We searched 11 chlorine-doped crystals for one with a change in volume per atom of 6.268 %, to within 0.200 %. Candidates were calculated one after the other with SevenNet-l3i5 in SevenNet. From earlier calculations, the distance to the site's neighbours of each candidate is known. We list these values here.

```
candidate	crystal structure	defect	mean distance to neighbours (Å)
NbN	NiAs type	Cl-doped, cell of 36 atoms	2.4234
ThSiS	I4/mmm	Cl-doped, cell of 30 atoms	2.9676
La6In2CO	P4/mmm	Cl-doped, cell of 40 atoms	2.8638
Zn3CdTeS3	P3m1	Cl-doped, cell of 32 atoms	2.7658
Mn3SnC	Pm-3m	Cl-doped, cell of 35 atoms	2.1879
MgZnSe2	P3m1	Cl-doped, cell of 36 atoms	2.7469
Na6ZnSe4	P6_3mc	Cl-doped, cell of 44 atoms	2.9008
Mg3ZnO4	Pmm2	Cl-doped, cell of 32 atoms	2.3758
Zn2Hg2SeS3	P3m1	Cl-doped, cell of 32 atoms	2.8614
MgZnO2	R-3m	Cl-doped, cell of 28 atoms	2.3967
LaCuSO	P4/nmm	Cl-doped, cell of 32 atoms	3.0911
```

Among chlorine-doped crystals, a larger distance to the site's neighbours mostly goes with a smaller change in volume per atom, according to earlier results. This guides which candidate to try next.

The first candidate is Cl-doped Zn2Hg2SeS3, whose change in volume per atom comes out as 2.053 %. The value lies below the target. A crystal with a smaller distance to the site's neighbours is therefore next: Cl-doped Mg3ZnO4, whose distance to the site's neighbours is 2.3758 Å. It gives 4.396 %. The result falls short of the target, which points to a crystal with a smaller distance to the site's neighbours. For Cl-doped Mn3SnC, with 2.1879 Å, the value is 6.331 %. This crystal is the one we were looking for, and the search ends here.